Searching crystals of space group Pmn2_1 for a given mean nearest-neighbour distance

Which of 13 crystals of space group Pmn2_1 has a mean nearest-neighbour distance of 2.3114 Å, within 0.0300 Å? To answer this, the candidates are calculated one at a time with PET-OMAD-S in UPET 0.3.1.

The table below lists the mean atomic mass of each candidate. These values are already known.

```
candidate	mean atomic mass (u)
Cu3PSe4	67
Li3SbO4	26
PdPtSiGe	101
Y2Ru2SiGe	80
InPt2P	134
Ru2TeC	85
InPt2As	145
CaPbH4	42
In2AsP	84
YTaO4	56
HfMoO5	51
InPt2Sb	157
Cu2AgSn	88
```

Among crystals of space group Pmn2_1, the mean atomic mass and the mean nearest-neighbour distance mostly rise together. So a higher mean atomic mass points to a larger mean nearest-neighbour distance. This guides the next choice.

First, Y2Ru2SiGe is calculated. The result is 2.6077 Å.

The result is too high. The next candidate is CaPbH4, with a lower mean atomic mass of 42 u. It gives 2.2353 Å.

A straight line through the last two results puts the target at a mean atomic mass of about 50 u. Of the candidates left, HfMoO5 comes nearest, at 51 u. It gives 1.8803 Å.

The value for HfMoO5 does not follow the rule of thumb. It moved away from the target. Other factors besides the mean atomic mass matter. The search continues. The next candidate is Cu3PSe4, selected for its higher mean atomic mass of 67 u, since the previous value was too low. Its result is 2.3120 Å.

This crystal fits. Four runs were made in all.